At what share of P replaced by Sb does the mean nearest-neighbour distance of Ga5AsP4 (I-4) reach 2.51 Å, within 0.01 Å? We answer this with PBE calculations in VASP. Keep the available settings in mind. They are 0, 25, 50, 75 and 100 %, and nothing in between.

The first try is at 100 %, and it gives 2.60 Å.

The first run sat at one end of the settings, and the value was too high. There is nowhere to go but the other way. So the next run uses 50 %, which gives 2.46 Å.

From the last two runs, a linear estimate puts the target at about 68 %. We take 75 %, the closest available. It gives 2.51 Å.

Good, that is within the tolerance. No more runs are needed.

The table below lists all of these runs, in the order they were made.

```
share replaced (%)  mean nearest-neighbour distance (Å)
100                                                2.60
50                                                 2.46
75                                                 2.51
```